We search for the biaxial strain in the (001) plane that brings the density of ZrPtSi (half-Heusler) to 9.29 g/cm³ ± 0.01 g/cm³. All runs use PET-MAD-S 1.6+D3(BJ) in UPET 0.3.1. The choice of setting is limited to -1.5, -1, -0.5 and 0 %.

A first calculation at -1 % yields 9.37 g/cm³.

The current result is too high. It is known that stretching a crystal usually lowers its density. This points to 0 %, which gives 9.28 g/cm³. This is within the tolerance, so the search ends.